We want the share of Si replaced by Ge at which the transverse speed of sound of SiC (zinc blende) comes to 5.613 km/s, give or take 0.100 km/s, and we are finding it with r2SCAN in VASP. For now, the set of settings we can run is limited to 0, 25, 50, 75 and 100 %.

Starting from 25 %, we get 6.957 km/s. That is too high, and one run doesn't tell us which way to go, so we tried 75 % next. It gives 5.652 km/s. This meets the target of 5.613 km/s within the tolerance, and the search is finished.